The question was at which biaxial strain in the (11-20) plane the mean nearest-neighbour distance of SiGe (P-3m1) reaches 2.459 Å, within 0.001 Å. We answered it with GFN1-xTB calculations in tblite 0.8.0. Only the settings 0, +0.8, +1.6 and +2.4 % were available for the runs.

The first run, at 0 %, gave 2.450 Å. Because stretching a crystal usually moves its atoms apart and the last result was too low, the next setting followed directly: +1.6 %. Its run gave 2.469 Å. Drawing a straight line through the last two results put the target near +0.76 %. The closest setting we could use was +0.8 %. It gave 2.459 Å. It lay within the tolerance, and the search stopped there.